# A survey of crystals of space group Pm for a prescribed minimum direct gap

Which of 8 crystals of space group Pm has a minimum direct gap of 0.37 eV, to within 0.08 eV? To answer this, the minimum direct gap is calculated with LDA in VASP for one candidate at a time. These calculations start from structures that had already been relaxed with PBE. The table below gives the mean atomic mass of every candidate, which is known in advance.

```
candidate   mean atomic mass (u)
AlGaIn2N4                  47.80
Si2GeSn3N8                 42.64
HfSn3O8                    55.22
Ga4Te2SeS                  80.64
Ge2TeS                     76.23
MgCd5Te3S3                 88.78
Si5GeN8                    23.22
SiGePb2O8                  53.59
```

Earlier results for crystals of space group Pm show that those with a higher mean atomic mass mostly have a smaller minimum direct gap, and this guides the choice of candidates.

For AlGaIn2N4, the first candidate, the calculation yields 0.80 eV.

This result is too high, so a crystal with a higher mean atomic mass is taken next: HfSn3O8, with a mean atomic mass of 55.22 u. It gives 2.14 eV.

Contrary to the rule of thumb, the calculation for HfSn3O8 moves the result away from the target, so factors other than the mean atomic mass must play a part. The search continues. Since the value exceeds the target, the next candidate should have a higher mean atomic mass. The choice falls on MgCd5Te3S3 (88.78 u), which gives 0.42 eV.

With this value, the crystal meets the target of 0.37 eV and the search is complete after three runs.